One at a time, 14 crystals that contain niobium are calculated with PBEsol in GPAW 26.7.0 until one reaches a density of states near the Fermi level of 0.653 states/eV per atom, within 0.040 states/eV per atom.

The table lists the mean nearest-neighbour distance for each candidate, taken from earlier calculations.

| candidate | structure | mean nearest-neighbour distance (Å) |
|---|---|---|
| NbCrN2 | P3m1 | 1.9067 |
| Ta3Nb3Pb2 | R32 | 2.7274 |
| Nb6GePb | P-6m2 | 2.8269 |
| HfNb4N5 | C2/m | 2.1699 |
| TaNbCN | R3m | 2.1791 |
| Nb2GaC | P6_3/mmc | 2.3272 |
| HfNb3 | P-6m2 | 2.9057 |
| Ti2TaNbN4 | Pmm2 | 2.1446 |
| NbVC | P2_1/m | 2.0751 |
| Ta4NbC5 | C2/m | 2.2118 |
| KScNb2O6 | I-42m | 2.0947 |
| NbMo2CN2 | P-6m2 | 2.1773 |
| YNbCoAu | Amm2 | 2.6391 |
| Nb2CuRu | P4/mmm | 2.7058 |

Earlier results for crystals that contain niobium show that a larger mean nearest-neighbour distance mostly goes with a higher density of states near the Fermi level. This guides the choice. The first candidate is Nb6GePb, with a density of states near the Fermi level of 1.099 states/eV per atom. A smaller mean nearest-neighbour distance should lower the result, so Nb2GaC (2.3272 Å) follows and gives 0.419 states/eV per atom. This is too low, so the next candidate has a larger mean nearest-neighbour distance: Nb2CuRu, at 2.7058 Å. It gives 0.811 states/eV per atom. By a linear estimate from the last two results, the target lies near a mean nearest-neighbour distance of 2.5532 Å. The closest candidate left is YNbCoAu (2.6391 Å), which yields 0.523 states/eV per atom. After four runs, the search stops without a result. The results and the search rule place the wanted mean nearest-neighbour distance between 2.6391 Å and 2.7058 Å. None of the untried candidates lies in this interval. The nearest value came from YNbCoAu: 0.523 states/eV per atom.